The task is to find the thickness of a film with (10-10) faces that gives Pt (hcp) a surface energy of 1.408 J/m². The result may differ from the target by 0.010 J/m². Each run uses PBE in CP2K 2026.2. Calculations are available only at 4.8, 7.2, 9.6 and 12 Å.

The first setting tried is 4.8 Å. The calculation gives 1.468 J/m². With the starting setting at the edge of what is available and its result above the target, the search can only proceed in one direction. It moves to 9.6 Å, where the calculation returns 1.250 J/m². The results at 4.8 Å and 9.6 Å bracket the target. So 7.2 Å, between these two, is tried next. It gives 1.403 J/m². That meets the target of 1.408 J/m². No further runs are needed.